Which biaxial strain in the (11-20) plane gives GeSnTe2 (R-3m) the right volume per atom

We want to find the biaxial strain in the (11-20) plane at which GeSnTe2 (R-3m) has a volume per atom of 28.383 Å³, give or take 0.080 Å³. To get there, we run PBEsol in the unnamed code. We can only run it at -2, -1, 0, +1 and +2 %, so those are the settings to pick from.

First try: -1 %, which gives 27.934 Å³.

We know that stretching a crystal usually gives it more volume. With the current value too low, the sensible next step is 0 %, and that gives 28.337 Å³. That's within the tolerance of the target, so we can stop here.